Candidate selection for a required shear modulus among crystals of space group P3m1

We require a crystal, from 9 crystals of space group P3m1, whose shear modulus is 117.3 GPa (tolerance 7.0 GPa). Each candidate is calculated in turn with the unnamed code at the PBE level. Earlier calculations give the following values of mean nearest-neighbour distance for the candidates.

\begin{tabular}{lr}
\hline
candidate & mean nearest-neighbour distance (Å) \\
\hline
Mg3TeS2 & 2.518 \\
Nb2WCN2 & 2.205 \\
CsTlSnF6 & 2.212 \\
Mg2Cd2TeSe3 & 2.651 \\
CdHgS2 & 2.576 \\
B2PN & 1.700 \\
Hg6TeSe5 & 2.725 \\
GaBPN & 1.786 \\
YScInN3 & 2.330 \\
\hline
\end{tabular}

Among crystals of space group P3m1, a larger mean nearest-neighbour distance has generally gone with a lower shear modulus in earlier results, and the search is steered accordingly. YScInN3 was calculated first and gives 95.2 GPa. This is below the target, so a crystal with a smaller mean nearest-neighbour distance was chosen next: CsTlSnF6, whose mean nearest-neighbour distance is 2.212 Å. It gives 5.7 GPa. CsTlSnF6 departs from the rule of thumb, its result lying further from the target, so the mean nearest-neighbour distance alone is an imperfect guide. Next comes B2PN, chosen for its smaller mean nearest-neighbour distance of 1.700 Å because the last result was too low, and it yields 184.2 GPa. The last two results, joined by a straight line, point to a mean nearest-neighbour distance of about 1.892 Å. GaBPN, with 1.786 Å, is the closest remaining candidate and gives 116.4 GPa. This is the crystal sought, and the search ends after four runs.